**Solving for the thickness of a film with (010) faces at which AlBN2 (Cm) reaches a target electron affinity**

At which thickness of a film with (010) faces does the electron affinity of AlBN2 (Cm) come to 2.59 eV, within 0.04 eV? We answer this with HSE06@PBE calculations in GPAW 26.7.0. The geometry of each crystal was first relaxed with PBE. The search is limited to the settings 4.1, 5.4, 6.8 and 8.2 Å.

We start at 4.1 Å. The result is 3.18 eV.
An extreme setting was tried first. The value there is too high. Only one direction is left open. Setting 6.8 Å is run next. It yields 2.40 eV.
The results at 4.1 Å and 6.8 Å bracket the target. We try 5.4 Å, which lies in between. The value is 2.61 eV.
This matches the target of 2.59 eV within the tolerance. The search ends after three runs.